Target: a formation energy of -1.480 eV/atom, within 0.090 eV/atom, among 13 crystals that contain strontium. Candidates are calculated one at a time with PBEsol in VASP 6.6.1.

For each candidate, the mean nearest-neighbour distance is already available from earlier calculations. Values are listed below.

| candidate | structure | mean nearest-neighbour distance (Å) |
|---|---|---|
| Sr3Mo2O7 | I4/mmm | 2.121 |
| SrCa3Br2N2 | Pm | 2.607 |
| SrAl2B2O7 | R32 | 1.551 |
| SrSi2 | P6/mmm | 2.673 |
| SrAg2SnS4 | C2/m | 2.661 |
| SrCaO2 | P-6m2 | 2.454 |
| BaSrCu4O4 | I-4m2 | 1.968 |
| Sr3SO2 | P-3m1 | 2.668 |
| BaSrZrSnO6 | P4/nmm | 2.223 |
| Sr2HfMnO6 | P4/mmm | 2.087 |
| BaSrMn2O6 | P-6m2 | 2.074 |
| Sr2TiCrO6 | P4/mmm | 2.069 |
| BaSrV2O6 | P-6m2 | 2.105 |

Guide for the choice: in earlier results on crystals that contain strontium, those with a larger mean nearest-neighbour distance mostly had a higher formation energy. The first candidate is BaSrZrSnO6, with a formation energy of -2.868 eV/atom. Below target. SrSi2, whose mean nearest-neighbour distance is larger at 2.673 Å, gives -0.380 eV/atom. The last two results, joined by a straight line, place the target near a mean nearest-neighbour distance of 2.474 Å. SrCaO2, with 2.454 Å, is closest of those left. Result: -2.822 eV/atom. Linear estimate: target at mean nearest-neighbour distance ≈ 2.574 Å. The closest remaining candidate, SrCa3Br2N2 at 2.607 Å, gives -1.518 eV/atom. This crystal is the one sought. Search complete.